Searching crystals that contain nickel for a chosen formation energy

Using PBE in VASP, we calculate the formation energy of 12 crystals that contain nickel one at a time until one reaches -0.3079 eV/atom, within 0.0200 eV/atom.

Previous calculations supply the mean nearest-neighbour distance for all candidates, which the table shows.

<table>
<tr><th>candidate</th><th>structure</th><th>mean nearest-neighbour distance (Å)</th></tr>
<tr><td>NiRuGe2</td><td>P4/mmm</td><td>2.587</td></tr>
<tr><td>Ni3MoSi2Ge2</td><td>Pm</td><td>2.389</td></tr>
<tr><td>Al2GaNi2Pt</td><td>Cmmm</td><td>2.522</td></tr>
<tr><td>TiNiRuW</td><td>F-43m</td><td>2.650</td></tr>
<tr><td>Zr4Ni3P8</td><td>P-4m2</td><td>2.456</td></tr>
<tr><td>YNi2P2C</td><td>I4/mmm</td><td>2.038</td></tr>
<tr><td>Ti2FeNiSn2</td><td>P-4m2</td><td>2.585</td></tr>
<tr><td>FeNi3CuPt3</td><td>P-4m2</td><td>2.592</td></tr>
<tr><td>NiPt2IrSi4</td><td>Pm</td><td>2.396</td></tr>
<tr><td>NiPtSi</td><td>P6_3/mmc</td><td>2.440</td></tr>
<tr><td>Fe2Co3Ni3</td><td>P4mm</td><td>2.490</td></tr>
<tr><td>TiAlNi6</td><td>P4/mmm</td><td>2.525</td></tr>
</table>

The choice follows a trend seen in earlier results for crystals that contain nickel. Those with a larger mean nearest-neighbour distance mostly have a higher formation energy.

Our first choice, Al2GaNi2Pt, yields -0.6106 eV/atom.

We need a higher value, so we choose TiNiRuW, with a larger mean nearest-neighbour distance of 2.650 Å. Its result is -0.0951 eV/atom.

Linear estimate: a mean nearest-neighbour distance of about 2.597 Å. Among the remaining crystals, FeNi3CuPt3 (2.592 Å) comes nearest, and its result is -0.1456 eV/atom.

That is too high, so we turn to a crystal with a smaller mean nearest-neighbour distance: TiAlNi6, with 2.525 Å. It gives -0.4783 eV/atom.

We fit a straight line to the last two results and read off a mean nearest-neighbour distance of about 2.559 Å. Next is Ti2FeNiSn2, whose mean nearest-neighbour distance of 2.585 Å is closest. It gives -0.3138 eV/atom.

This crystal meets the requirement, and we end the search.